Target: a transverse speed of sound of 3.08 km/s, within 0.10 km/s. Candidates: 14 crystals of space group R-3m. Method: SevenNet-l3i5 in SevenNet, one crystal per run. For each candidate we already have the volume per atom from previous calculations, as listed here:

| candidate | volume per atom (Å³) |
|---|---|
| Zr3Hf2O10 | 11.187 |
| AlInTe2 | 29.332 |
| CdPbSe2 | 26.645 |
| SrPbF4 | 17.367 |
| MgGeN2 | 9.795 |
| CuScO2 | 13.041 |
| Ta2BP | 14.151 |
| Cs4NbAlBr12 | 40.239 |
| Re2W3 | 15.709 |
| GeSnN2 | 12.917 |
| Mg3Zn4CdO8 | 10.480 |
| Ti2Co3Ir3 | 13.364 |
| Zr2V2C3N | 10.927 |
| KInSe2 | 28.174 |

Among crystals of space group R-3m, a larger volume per atom has mostly gone with a lower transverse speed of sound in earlier results, and this guides which candidate to try next.

Run 1: SrPbF4, giving 2.20 km/s.

Since the value is too low, the next choice is Mg3Zn4CdO8, whose volume per atom of 10.480 Å³ is smaller. It yields 3.11 km/s.

This is close enough to the target, and the search among the candidates ends here after two runs.